# Finding the biaxial strain in its plane that gives Mo2SeS3 (single layer) a set electron affinity

The electron affinity of Mo2SeS3 (single layer) depends on the biaxial strain in its plane. We look for the setting that gives 4.403 eV, within 0.020 eV. Each run uses PBE in GPAW 26.7.0. Our data set gives results at -0.8, 0, +0.8 and +1.6 % only.

The search starts at 0 %, with a result of 4.165 eV. The result lies too low. A single run cannot show the trend. We test +0.8 % and get 4.289 eV. Fit a straight line to the last two points. It predicts the target at about +1.54 %. At +1.6 %, the nearest setting, we obtain 4.410 eV. This meets the target of 4.403 eV. The search ends.